Goal: among 12 crystals of three elements, one with a minimum direct gap of 4.2 eV, within 0.2 eV. The minimum direct gap is calculated per candidate with PBE0@PBE in GPAW. The crystal structures were relaxed with PBE before these calculations. For guidance we use the mean atomic mass, which is known for all candidates:

| candidate | structure | mean atomic mass (u) |
|---|---|---|
| Mg3ZnO4 | C2/m | 25.3 |
| Zn2CdO3 | Imm2 | 48.5 |
| NaInF4 | R-3m | 35.6 |
| Y4P3F3 | P2/m | 50.6 |
| Zr3HfC4 | P-43m | 62.5 |
| AlGaS3 | C2/m | 38.6 |
| SiGeS4 | I-4 | 38.2 |
| Si10GeSn | Cm | 39.3 |
| ZnAl2S4 | spinel | 35.4 |
| LaAlO3 | Imma | 42.8 |
| TaInO4 | Cmmm | 60.0 |
| SrPbO3 | Cmcm | 68.6 |

For crystals of three elements, earlier results link a higher mean atomic mass to a smaller minimum direct gap in most cases. The choice of candidates follows this rule. The first candidate is Zn2CdO3. Its minimum direct gap comes out as 2.4 eV. Since the value is below the target, the next choice is SiGeS4, whose mean atomic mass is lower at 38.2 u. The result is 4.4 eV. This crystal meets the target of 4.2 eV, and the search stops here.